This search looks for the pressure that brings the minimum direct gap of HfO2 (P2_1/c) to 4.3 eV. A deviation of up to 0.1 eV is accepted. All runs use PBEsol in VASP. Runs were possible only at the settings 0, 3, 6 and 9 GPa.

We begin at 0 GPa. The result is 4.0 eV. Since the first setting lies at one end of the range, a result that is too low leaves only one side open. The search moves to 6 GPa. This run gives 4.3 eV. The tolerance is met, and the search stops after two runs.